The aim of this numerical experiment is to find, among 8 crystals that contain chromium, one whose formation energy is −0.4103 eV/atom within 0.0200 eV/atom. The formation energy is calculated with WC in GPAW, one candidate at a time. The table below gives, for each candidate, the mean nearest-neighbour distance obtained in earlier calculations.

```
candidate,structure,mean nearest-neighbour distance (Å)
CrSi2,P6_422,2.4601
CrFe3,R-3m,2.4244
YCrGe3,P6_3/mmc,2.5595
CrFe3,P4/mmm,2.4290
Cr3GaN,Pm-3m,2.0516
CrSi2,fluorite,2.4294
CrFe3,P-6m2,2.4085
LaCrGe3,P6_3/mmc,2.5971
```

Since earlier results for crystals that contain chromium show a lower formation energy mostly accompanying a larger mean nearest-neighbour distance, this relation serves as a guide in the search.

The calculation for LaCrGe3, the first candidate, yields −0.5113 eV/atom. To raise the value toward the target, a crystal with a smaller mean nearest-neighbour distance is chosen next: YCrGe3, at 2.5595 Å, which gives −0.4150 eV/atom. The crystal therefore matches the target within the tolerance and is the one the search was looking for.